### Finding the biaxial strain in its plane that gives GaIn5Se6 (single layer) the wanted film height

We look for the biaxial strain in its plane that gives GaIn5Se6 (single layer) a film height of 5.43 Å, within 0.01 Å. Each run is a PBEsol calculation in VASP. You can run the calculation at -1.5, -0.75, 0, +0.75 and +1.5 %, but at no other setting.

First we calculate at -0.75 %. This gives 5.46 Å. Too high. With only one run, the direction is unknown. So we try 0 % next and get 5.43 Å. We are close enough to 5.43 Å now, so we stop. In total we made two runs.